# Finding a crystal with a target transverse speed of sound among crystals of space group R3

This search runs through 11 crystals of space group R3, one SevenNet-0 calculation in SevenNet 0.13.0 at a time, until a transverse speed of sound of 3.44 km/s, within 0.03 km/s, turns up. We already know the mean atomic mass for all candidates. Here are the values.

```
candidate	mean atomic mass (u)
ZrHf3W2N6	89.9
Sc3AlO6	25.8
MgZnSn2O6	42.3
Ni3SeO6	35.1
Y2AlInO6	41.6
LuYSc2O6	45.0
Ti2MnSnO6	36.5
TaWMoN3	83.8
Y3GaO6	43.2
Sc2SnPbO6	51.2
Ti2ZnNiO6	31.6
```

The search draws on a trend in earlier results for crystals of space group R3. Those with a higher mean atomic mass mostly show a lower transverse speed of sound.

First up is Y3GaO6, yielding 3.29 km/s. Too low. We turn to Ni3SeO6, whose mean atomic mass is lower at 35.1 u, and obtain 3.46 km/s. This is the crystal the search is after, found after two runs.